I looked for the strain along [0001] under uniaxial stress that brings the transverse strain of AuPbO2 (P6_3/mmc) to -0.9 %, within 0.1 %, using PBEsol in SIESTA and trying one setting after another. The settings open to us are -1.6, -0.8, +0.8 and +1.6 %, and no other values can be run.

At +0.8 %, the first calculation came out at -0.5 %. Since the value was too high and a crystal that is stretched in one direction usually shrinks across it, the sensible next step was +1.6 %. It gave -0.9 %. Since this lies within the tolerance, the search was complete after two runs.